We determine the share of Nb replaced by Ti for which the volume per atom of ZrNb3B8 (P6/mmm) comes to 9.31 Å³, within 0.02 Å³, by a sequence of calculations with PBEsol in the unnamed plane-wave code. At settings other than 0, 33.3, 66.7 and 100 %, no runs could be done.

The calculation at 33.3 % serves as a starting point and gives 9.16 Å³. Being too low, the result calls for a change of setting whose direction is not yet known. The run at 100 % gives 8.84 Å³.

A linear estimate from the last two results places the target near 2 %. The run is made at 0 %, the closest available setting, and yields 9.32 Å³. This lies within the tolerance, and the search ends after three runs.